The target is a band gap of 2.346 eV for ZnGa4HgS8 (C2), with a tolerance of 0.010 eV. The pressure is varied between runs, each calculated with r2SCAN in GPAW. The structures used here are those obtained earlier by relaxation with PBE. At settings other than 0, 1.5, 3 and 6 GPa, no runs could be done.

The calculation at 0 GPa serves as a starting point and gives 2.065 eV. The value from the first run is too low, and that run used the extreme setting. Accordingly, the search continues on the one remaining side with 3 GPa, which gives 2.236 eV. By a linear estimate based on the last two runs, the target lies at about 4.9 GPa. The next run is therefore at 6 GPa, with the result 2.351 eV. The deviation from the target is now within the tolerance, and the search is concluded.